### Screening crystals that contain zirconium by their formation energy

The target is a formation energy of -2.553 eV/atom, with a tolerance of 0.100 eV/atom. There are 12 crystals that contain zirconium to choose from. We calculate them one at a time, with PBE in the unnamed plane-wave code. Here is a table of the mean nearest-neighbour distance for all candidates. The values come from earlier calculations.

| candidate | mean nearest-neighbour distance (Å) |
|---|---|
| Zr2Pb2P3Cl3 (P-6m2) | 2.7026 |
| ZrFe3Mo3Si6 (Cmm2) | 2.5124 |
| CaZr2SnS6 (P4/mmm) | 2.6950 |
| ZrHfO4 (P2_1) | 2.0907 |
| Zr3HfSi4 (Pmm2) | 2.7243 |
| ZrHfCN (R3m) | 2.3029 |
| ZrHf3CN3 (R3m) | 2.2807 |
| ZrHfO4 (C2/m) | 2.0766 |
| ZrTiSi2 (Pmmm) | 2.7138 |
| Ba3Zr2Te7 (I4/mmm) | 3.0331 |
| ZrHf2GeO8 (R3m) | 2.1403 |
| Sr3ZrSn2O9 (P-3m1) | 2.2232 |

We can use earlier results for crystals that contain zirconium. In these, a larger mean nearest-neighbour distance usually comes with a higher formation energy. So the mean nearest-neighbour distance helps us choose.

We start with ZrHf2GeO8. The calculation gives -2.733 eV/atom. The result is below what we want. We turn to Sr3ZrSn2O9, which has a larger mean nearest-neighbour distance of 2.2232 Å. Its calculation gives -2.534 eV/atom. This is the crystal we were looking for. The search stops here.